**The minimum direct gap of crystals of space group P3m1 and the choice of a candidate**

One at a time, candidates from 10 crystals of space group P3m1 are calculated with PBE0 in VASP until one shows a minimum direct gap of 2.905 eV, within 0.200 eV. All structures used here had first been relaxed with PBEsol. The following table gives the known mean atomic mass of every candidate.

```
candidate	mean atomic mass (u)
HgPbSe2	141.43
CdHgTeS	118.16
CsRbZrF6	47.07
Al2GaN3	27.62
Y2AlInN4	46.96
ZnCdTe2	108.25
MgCdSeS	61.94
Zn2Cd2SeS3	66.34
Ga4SbAs3	78.18
Al2CS	24.51
```

Among crystals of space group P3m1, a higher mean atomic mass has mostly gone together with a smaller minimum direct gap in earlier results, and the choice of candidates follows this trend. For Ga4SbAs3, the first candidate, the calculated minimum direct gap is 1.007 eV. Too low a result calls for a lower mean atomic mass. The choice falls on CsRbZrF6, whose mean atomic mass is 47.07 u, and it gives 10.030 eV. A straight line through the last two results puts the target at a mean atomic mass of about 71.64 u. Among the crystals left, Zn2Cd2SeS3 comes nearest, with 66.34 u, and it gives 3.019 eV. Zn2Cd2SeS3 meets the target with 3.019 eV, after three runs.